The question is at which biaxial strain in the (001) plane the mean nearest-neighbour distance of NiAg2Sn (Pmm2) reaches 2.782 Å, within 0.003 Å. I answer it with SevenNet-l3i5 calculations in SevenNet 0.13.0. The settings open to me are 0, +1.5, +3 and +4.5 %. Nothing in between can be run.

My first setting was +4.5 %, which gives 2.746 Å. I began at one end of the available settings. The value was too low, so the only settings left to try were on one side, and I continued with +3 %. It gave 2.764 Å. A linear estimate from the last two points puts the target near +1.5 %. I ran the closest setting, +1.5 %, and got 2.783 Å. That meets the target within tolerance. I ended the search after three runs.